Target: volume per atom of CoNi2RuGe4 (Pm) equal to 14.03 Å³, within 0.04 Å³. The biaxial strain in the (001) plane needed is found from MACE-MPA-0 calculations in MACE. The available settings are limited to -1.5, 0, +1.5 and +3 %.

A first run at −1.5 % gives 13.79 Å³.

Result so far: too low. It is known that stretching a crystal usually gives it more volume. Accordingly, 0 % was run next and gave 14.05 Å³.

At 0 %, 14.05 Å³ lies within the tolerance. The search ends after two runs.